**The band gap as a selection criterion for crystals of space group R3m**

Which of 12 crystals of space group R3m has a band gap of 1.27 eV, within 0.10 eV? The band gap is calculated for one candidate at a time with RPBE in SIESTA. The following table lists the candidates with their mean atomic mass, which is known beforehand.

| candidate | mean atomic mass (u) |
|---|---|
| Mg4Se3S | 45.8 |
| ZnCdSeS | 72.2 |
| Al8As5P3 | 42.7 |
| KNbO3 | 36.0 |
| TaNbC | 95.3 |
| Ni3PtSn4 | 105.7 |
| Al2AsP | 40.0 |
| K2TaNbO6 | 44.8 |
| Ga6InSb7 | 99.0 |
| ScGaO3 | 32.5 |
| AlGa3P4 | 45.0 |
| ZnHgSeS | 94.3 |

Among crystals of space group R3m, a higher mean atomic mass has mostly gone together with a smaller band gap in earlier results. The search uses this as a guide.

Candidate 1 is ScGaO3, giving 1.86 eV. Because the last result exceeds the target, Mg4Se3S is taken next for its higher mean atomic mass of 45.8 u. Its result is 2.65 eV. With Mg4Se3S the value moved away from the target, contrary to the rule of thumb. The mean atomic mass evidently does not decide everything, and the search goes on. Because the last result exceeds the target, ZnHgSeS is taken next for its higher mean atomic mass of 94.3 u. Its result is 0.44 eV. From the last two points, a straight line suggests a mean atomic mass of about 76.1 u. Among those left, ZnCdSeS is closest at 72.2 u. Its result is 1.28 eV. That is within the tolerance, so this is the crystal the search was meant to find.